Calculations with PBEsol in FLEUR were used to determine at which biaxial strain in the (0001) plane the minimum direct gap of Ga3AsP2 (P3m1) came to 1.150 eV, within 0.010 eV. Runs could be performed only at -1.6, -0.8, 0, +0.8 and +1.6 %.

A first run was made at 0 % and gave 1.187 eV.
The value lay above the target, but one run did not indicate the direction of change. A second run at -0.8 % gave 1.242 eV.
Drawing a straight line through the last two results placed the target near +0.54 %. The closest setting available was +0.8 %, and it gave 1.116 eV.
The target of 1.150 eV lay between the results for 0 % and +0.8 %, which were neighbouring settings, but neither result was within the tolerance. The closer of the two was +0.8 %, with 1.116 eV. A straight line between the two results reached the target at about +0.42 %.